The share of Sn replaced by Al is varied until the density of Cu3Sn (P6_3/mmc) lies within 0.08 g/cm³ of 7.47 g/cm³. The density is obtained with r2SCAN in VASP. Only the settings 0, 25, 50, 75 and 100 % are available for calculation.

The first run, at 25 %, gives 8.76 g/cm³. The value is too high. The direction is not yet known, so a further run is made at 0 %. It yields 9.11 g/cm³. The result moved away from the target. A run on the other side, at 50 %, gives 8.36 g/cm³. The direction was right, but the step was short. At 75 %, further on, the result is 7.93 g/cm³. A larger step in the same direction is needed. The run at 100 % gives 7.49 g/cm³. This result matches the target of 7.47 g/cm³ within the tolerance. The search ends here, after five runs.